## Searching among crystals that contain nitrogen for a crystal with a chosen effective hole mass

Calculations at the LDA level in GPAW 26.7.0 are used here to find, one by one, which of 11 crystals that contain nitrogen has an effective hole mass of 1.63 mₑ, within 0.05 mₑ.

Earlier calculations already provide band gap for all candidates, summarised in this table.

```
candidate          band gap (eV)
GaBN2 (P3m1)                 3.2
B2PN (Cm)                    1.0
SiGeSnN4 (P2_1/m)            1.9
ZnGeN2 (R-3m)                0.7
Al6As5N (P31m)               0.8
Os2P2NF (Pc)                 0.3
ScAlGaN3 (P3m1)              1.3
Be2SiSnN4 (Ama2)             2.4
Mg2SiGeN4 (Pc)               3.7
InBN2 (P-4m2)                0.9
Ca3AsN (Pm-3m)               0.6
```

In earlier results for crystals that contain nitrogen, band gap and effective hole mass mostly rise together: a larger band gap goes with a larger effective hole mass. This guides the choice.

The first candidate is ZnGeN2, with an effective hole mass of 0.62 mₑ. Since the result is too low, GaBN2 is chosen next for its larger band gap of 3.2 eV, and it gives 0.72 mₑ. The value lies below the target. A candidate with a larger band gap is needed. Mg2SiGeN4, at 3.7 eV, gives 1.61 mₑ. The search is complete after three runs, since this crystal meets the target.